At which biaxial strain in the (001) plane does the effective electron mass of HfTi3O8 (Pm) reach 2.22 mₑ, within 0.06 mₑ? I answered this with PBEsol calculations in Quantum ESPRESSO 7.5. I have -2, -1, 0, +1 and +2 % to choose from when setting up runs, and nothing in between.

At 0 % the result is 1.67 mₑ. The result is too low. I made a second run at +2 % to find the direction, and it gives 1.09 mₑ. Drawing a straight line through the last two results puts the target near -1.9 %. So next is -2 %, giving 2.22 mₑ. That is within the tolerance, so the search ends here.

All runs mentioned so far, in the order I made them:

```
strain (%)  electron mass (mₑ)
0                         1.67
2                         1.09
-2                        2.22
```